To identify a crystal with a formation energy of -0.253 eV/atom (tolerance 0.020 eV/atom) among 10 crystals that contain tungsten, MACE-MPA-0 calculations were run in MACE for one candidate at a time.

Values of the volume per atom from earlier calculations are given for all candidates in the table that follows.

\begin{tabular}{lrr}
\hline
candidate & structure & volume per atom (Å³) \\
\hline
Zr3Ti3WN7 & Cm & 10.89 \\
Ta6WGe7 & C2/m & 17.75 \\
WMoAs2P2 & Cm & 15.88 \\
MnW2B2 & P4/mbm & 10.46 \\
HfW3Se8 & P1 & 20.35 \\
V2W2CN3 & Pmm2 & 9.53 \\
TaAlWC & R3m & 14.25 \\
NbW & R-3m & 17.63 \\
W3Mo4 & C2/m & 15.84 \\
MnWAsP & P3m1 & 14.21 \\
\hline
\end{tabular}

Among crystals that contain tungsten, earlier results showed that the formation energy was mostly higher where the volume per atom was larger, and candidates were chosen accordingly.

The first candidate was NbW, for which the formation energy came out as 0.349 eV/atom. Since the value exceeded the target, the next candidate had a smaller volume per atom. This was MnWAsP (14.21 Å³), which gave -0.259 eV/atom. With this result, the crystal that was looked for had been found.